This search goes through 12 crystals of three elements for a mean nearest-neighbour distance of 2.51 Å, within 0.02 Å. PBEsol calculations in VASP treat one candidate at a time. Candidates with their known mean atomic mass:

| candidate | structure | mean atomic mass (u) |
|---|---|---|
| Cu4GeTe5 | R-3m | 96.5 |
| CsCuS2 | Cmcm | 65.1 |
| Pd2SiGe | P2_1/m | 78.4 |
| GaInO3 | R3 | 46.5 |
| PbHCl | P4/nmm | 81.2 |
| NaLi5Bi2 | P3m1 | 59.5 |
| TiNi2Sb | P6_3/mmc | 71.8 |
| Al3Sb2N | I-4m2 | 56.4 |
| Ta2WMo2 | Fmmm | 147.5 |
| NbSnC2 | P-4m2 | 58.9 |
| ZnAlGe | P4mm | 55.0 |
| TaSiGe | P4mm | 93.9 |

For crystals of three elements, earlier results link a higher mean atomic mass to a larger mean nearest-neighbour distance in most cases, which helps pick the next candidate.

For TaSiGe, the first candidate, the mean nearest-neighbour distance comes out as 2.71 Å. That is too high, so the next candidate has a lower mean atomic mass: TiNi2Sb, at 71.8 u. It gives 2.50 Å. That matches 2.51 Å within the tolerance. The search stops after two runs.